The question is at which biaxial strain in the (001) plane the mean nearest-neighbour distance of Zn3Ga3Pt4 (P2/m) reaches 2.528 Å, within 0.001 Å. Calculations with PET-OMAD-S in UPET answer it. Runs could be performed at 0, +0.8, +1.6 and +2.4 % and at no other settings.

The first run, at 0 %, gives 2.514 Å.

The result is too low, and because stretching a crystal usually moves its atoms apart, the search moves to +0.8 %, where the value is 2.519 Å.

A linear estimate from the last two runs puts the target near +2.24 %. The closest setting available is +2.4 %, which gives 2.528 Å.

This lies within the tolerance, and the search ends after three runs.